### Screening of crystals that contain antimony for a target mean nearest-neighbour distance

Among 13 crystals that contain antimony, a crystal with a mean nearest-neighbour distance of 2.6459 Å within 0.0100 Å is sought. The candidates are calculated one after another with GFN1-xTB in tblite 0.8.0.

The mean atomic mass is already known for each candidate and is listed in the following table.

```json
[
  {"candidate": "Al2Ga2SbP3", "structure": "Pm", "mean atomic mass (u)": 51},
  {"candidate": "Al7Sb2P5", "structure": "R3m", "mean atomic mass (u)": 42},
  {"candidate": "Ga3SbAs3P", "structure": "Pm", "mean atomic mass (u)": 73},
  {"candidate": "AlGa5SbAs5", "structure": "Pm", "mean atomic mass (u)": 73},
  {"candidate": "Ga3InSbAs3", "structure": "Pmm2", "mean atomic mass (u)": 84},
  {"candidate": "Al4SbAs2P", "structure": "P-42m", "mean atomic mass (u)": 51},
  {"candidate": "Al4SbP3", "structure": "Pmm2", "mean atomic mass (u)": 40},
  {"candidate": "Ga4SbAs2P", "structure": "Amm2", "mean atomic mass (u)": 73},
  {"candidate": "In4SbAs2P", "structure": "R3m", "mean atomic mass (u)": 95},
  {"candidate": "In5SbAs4", "structure": "Cm", "mean atomic mass (u)": 100},
  {"candidate": "Al3Ga3SbAs3P2", "structure": "Cm", "mean atomic mass (u)": 58},
  {"candidate": "Al4SbAsP2", "structure": "Pm", "mean atomic mass (u)": 46},
  {"candidate": "In4SbAsP2", "structure": "P1", "mean atomic mass (u)": 90}
]
```

The choice of candidates was guided by earlier results for crystals that contain antimony, according to which those with a higher mean atomic mass mostly show a larger mean nearest-neighbour distance.

1. For Al4SbP3, the first crystal calculated, the mean nearest-neighbour distance comes out as 2.3917 Å.
2. To raise the result, a crystal with a higher mean atomic mass is selected: In4SbAs2P (95 u). Its calculation yields 2.6350 Å.
3. From a straight line through the last two points, the target is expected near a mean atomic mass of 97 u. Among those remaining, In5SbAs4 (100 u) is nearest, and its calculation gives 2.6522 Å.

This crystal is therefore the one that was sought, and the search was concluded after three runs.